To find the biaxial strain in the (001) plane that gives MnPb4Te3S2 (C2/m) a volume per atom of 28.91 Å³ (within 0.09 Å³), I ran VASP 6.6.1 with PBEsol at several settings. We can only run it at 0, +1, +2 and +3 %.

I started at +2 %. That gave 29.11 Å³.

The value is too high. From physics, stretching a crystal usually gives it more volume. So the next run uses 0 %. The result is 28.27 Å³.

0 % and +2 % give results on either side of the target. So I went to +1 % in between, which gave 28.68 Å³.

The search ends without a match. The target of 28.91 Å³ lies between the results for +1 % and +2 %, which are neighbouring settings. Both miss the tolerance. +2 % comes closest, with 29.11 Å³. A line between the two points gives about +1.5 %.